### Finding the strain along [010] under uniaxial stress that gives HgSnTeSe (Pmm2) a chosen mean nearest-neighbour distance

For HgSnTeSe (Pmm2), the mean nearest-neighbour distance should reach 2.8990 Å, within 0.0020 Å. The task is to find the strain along [010] under uniaxial stress at which this happens. Each run is a PBE+SOC calculation in SIESTA 5.4.2. Results can be computed for 0, +1.5, +3 and +4.5 %, but not for any other setting.

The search begins at 0 %. Here the result is 2.8792 Å. So far the result is too low. Since stretching a crystal usually moves its atoms apart, the next setting should be +3 %. The run with +3 % gives 2.8986 Å. This is within the tolerance. The search is complete.